### Finding a wanted change in volume per atom among point defects in crystals that contain sulfur

Among 14 point defects in crystals that contain sulfur, we look for a change in volume per atom of 1.8 %, with a tolerance of 0.2 %. The change in volume per atom is calculated with HSE06 in the unnamed code, one crystal after another.

From earlier calculations, the candidates have the following distances to the site's neighbours.

| candidate | crystal structure | defect | mean distance to neighbours (Å) |
|---|---|---|---|
| ZnGa2S4 | P-42m | P-doped, cell of 28 atoms | 2.34 |
| Cd5S4O | I-4m2 | Te-doped, cell of 30 atoms | 2.76 |
| SiS2 | I-42d | In-doped, cell of 48 atoms | 2.45 |
| GeS2 | I-42d | In-doped, cell of 48 atoms | 2.46 |
| ScZrAgS4 | Imma | Cl-doped, cell of 28 atoms | 2.77 |
| HgS | zinc blende | N-doped, cell of 32 atoms | 2.18 |
| ZnS | P6_3mc | Rh-doped, cell of 32 atoms | 2.39 |
| SnS | Pnma | Se-doped, cell of 32 atoms | 2.47 |
| Ag3SO4F | P-43m | Na-doped, cell of 36 atoms | 2.44 |
| Cu2GeTeS2 | Imm2 | As-doped, cell of 30 atoms | 2.38 |
| Cu3AsS4 | Pmn2_1 | Pb-doped, cell of 32 atoms | 2.81 |
| LaGaS2O | Pbcm | P-doped, cell of 40 atoms | 2.26 |
| PdS | P4_2/m | O-doped, cell of 32 atoms | 2.18 |
| MgCd5S6 | P3m1 | Te-doped, cell of 36 atoms | 2.78 |

For point defects in crystals that contain sulfur, earlier results suggest that the distance to the site's neighbours and the change in volume per atom tend to rise together. That helps in choosing which candidate to try.

The first candidate is Te-doped Cd5S4O, and its change in volume per atom comes out as 2.2 %.

We need a lower value, so we choose Se-doped SnS with its smaller distance to the site's neighbours of 2.47 Å. It gives 3.4 %.

The result for Se-doped SnS moved away from the target, against the rule of thumb. So the distance to the site's neighbours is not all that counts. We continue the search. We need a lower value, so we choose P-doped ZnGa2S4 with its smaller distance to the site's neighbours of 2.34 Å. It gives 0.9 %.

A straight line through the last two points reaches the target at a distance to the site's neighbours near 2.39 Å. The best match left is Rh-doped ZnS, with a distance to the site's neighbours of 2.39 Å, which gives 0.5 %.

The rule of thumb fails for Rh-doped ZnS, whose result lies further from the target. So the distance to the site's neighbours is only part of the story, and we go on. Since the value is too low, we move to In-doped SiS2, which has a larger distance to the site's neighbours (2.45 Å). The result is 1.7 %.

So this is the crystal that matches the target of 1.8 %, and the search ends.